## Screening crystals of space group R3m by band gap

Which of 10 crystals of space group R3m has a band gap of 1.224 eV, within 0.040 eV? I calculated the band gap for one candidate at a time, using PBEsol+D3(BJ) in SIESTA 5.4.2.

Earlier calculations already give the volume per atom of every candidate. They are listed below.

| candidate | volume per atom (Å³) |
|---|---|
| Ga2TeSe | 26.09 |
| Ca3AsPO8 | 11.65 |
| GaS | 20.47 |
| Mg3BeHg3Te7 | 31.58 |
| Mg3BeHg3S7 | 22.16 |
| Ga2SeS | 22.19 |
| Al2AsP | 21.45 |
| Zn2SeS | 20.77 |
| Ga5As2P3 | 20.94 |
| MgHgS2 | 23.76 |

Earlier results for crystals of space group R3m point to a rule that holds for most of them: a larger volume per atom goes with a smaller band gap. The candidates were picked on that basis. The first candidate is Ca3AsPO8, with a band gap of 4.246 eV. Above the target. Ga2TeSe has a larger volume per atom, 26.09 Å³, and gives 0.176 eV. The linear estimate from the last two results is a volume per atom of about 22.37 Å³. The closest remaining candidate is Ga2SeS, at 22.19 Å³, giving 1.101 eV. A linear estimate through the last two results puts the volume per atom at about 21.67 Å³. The nearest remaining crystal, Al2AsP at 21.45 Å³, gives 1.244 eV. This crystal is the one being sought, so the search ends after four runs.